## Finding the pressure that gives MgSnH3 (Cmcm) a chosen mean nearest-neighbour distance

At which pressure does the mean nearest-neighbour distance of MgSnH3 (Cmcm) come to 1.987 Å, within 0.003 Å? Calculations with PBEsol in VASP give the answer. Results can be looked up for the settings 0, 2, 4, 6 and 8 GPa, but not for any intermediate setting.

Starting at 0 GPa, we obtain 2.016 Å.

We know that pressure usually brings the atoms closer together. With the value too high, the next run uses 2 GPa and gives 2.000 Å.

A straight line through the last two runs reaches the target at about 3.6 GPa. The nearest setting available is 4 GPa, which gives 1.987 Å.

That is close enough to the target of 1.987 Å, and the search ends after three runs.